Which of 8 crystals of space group P31m has an effective electron mass of 0.31 mₑ, within 0.01 mₑ? To find out, the effective electron mass was calculated for one candidate after another with r2SCAN+D3(BJ) in the unnamed code. For each of the candidates, the band gap is known from previous calculations. These values are given below.

```
candidate,band gap (eV)
Al3Ga2InP6,1.9
AlGa2In3P6,1.5
Zn3Hg3TeSe3S2,0.4
Ga6AsN5,1.5
Al3In3SbAs3P2,1.3
Ga12Te9Se2S,0.8
Zn3Hg3Te2Se3S,0.4
B6Sb5P,0.9
```

In earlier results for crystals of space group P31m, the band gap and the effective electron mass mostly rise together, with a larger band gap going with a larger effective electron mass, and this guided the choice. The first candidate is Ga6AsN5, and its effective electron mass comes out as 0.15 mₑ. As this is too low, a crystal with a larger band gap was needed, and Al3Ga2InP6, at 1.9 eV, gives 0.31 mₑ. This is close enough to 0.31 mₑ to meet the tolerance, so this crystal is the one that was wanted.